## Matching a required density among crystals of space group Pm

Calculations with r2SCAN in GPAW 26.7.0, made for one candidate at a time, are to find which of 10 crystals of space group Pm has a density of 8.3 g/cm³, within 0.3 g/cm³. The mean atomic mass of each candidate is already known and is listed below.

| candidate | mean atomic mass (u) |
|---|---|
| MgCd3O4 | 53.2 |
| Pd3PtSi2Ge2 | 89.5 |
| LiAuH2S2 | 45.0 |
| HfTi2TaSi8 | 56.7 |
| V2Co3PtSi2 | 66.2 |
| ZnCd3Se4 | 89.8 |
| Si2Ge5C5 | 39.9 |
| CoPt3Si4 | 94.6 |
| Si5Ge3 | 44.8 |
| AlW2Mo3 | 113.8 |

Previous results for crystals of space group Pm show mean atomic mass and density rising mostly together, those with a higher mean atomic mass having a higher density. This guides the selection. LiAuH2S2 is taken first, with a result of 4.5 g/cm³. The value falls short of the target, so the search moves to a higher mean atomic mass, taking Pd3PtSi2Ge2 (89.5 u). Its result is 9.5 g/cm³. Since the value is too high, V2Co3PtSi2 is chosen next for its lower mean atomic mass of 66.2 u. It yields 9.0 g/cm³. Too high a result calls for a lower mean atomic mass. The choice falls on HfTi2TaSi8, whose mean atomic mass is 56.7 u, and it gives 6.3 g/cm³. Across four runs, the search narrowed the mean atomic mass of the wanted crystal to the interval from 56.7 u to 66.2 u, as the results and the guiding rule require. The candidate list holds no untried crystal in that interval, and the search ends without a result. The closest value obtained was that of V2Co3PtSi2, 9.0 g/cm³.